Which of 9 crystals of space group Pm that contain sulfur has a Young's modulus of 40.08 GPa, within 0.90 GPa? We calculate the Young's modulus with PBE in VASP, one candidate at a time.

Earlier calculations give the mean nearest-neighbour distance of each candidate:

| candidate | mean nearest-neighbour distance (Å) |
|---|---|
| Mg2ZnCdS4 | 2.4243 |
| SrPbS2O6 | 1.7685 |
| BeCd2HgS4 | 2.3444 |
| Cd4TeSeS2 | 2.6210 |
| Ga4TeSeS2 | 2.4099 |
| Cd4Te2SeS | 2.6764 |
| Zn2Cd2SeS3 | 2.4439 |
| MgCdHg2Te3S | 2.6980 |
| Zn2Hg2SeS3 | 2.4513 |

The choice follows a trend seen in earlier results for crystals of space group Pm that contain sulfur. Those with a larger mean nearest-neighbour distance mostly have a lower Young's modulus. The first calculation treats SrPbS2O6 and yields 60.67 GPa. The value is too high. Next comes Ga4TeSeS2, with a larger mean nearest-neighbour distance of 2.4099 Å, and it gives 39.51 GPa. This crystal is the one the search looks for, and the search ends after two runs.